The goal is a static permittivity of 6.8 for Li3PS4 (I-42m), within 0.1. The setting varied is the share of S replaced by Se. Calculations use LDA in the unnamed plane-wave code. Runs are possible only at the following settings: 0, 25, 50, 75 and 100 %.

A first calculation is made at 25 %. It returns 7.2. The first value exceeds the target. To find the direction, a second run is made at 50 %. Its result is 7.5. The value moved further from the target. The setting is changed in the other direction, to 0 %. There the value is 6.8. This value lies within the tolerance. The search is complete after three runs.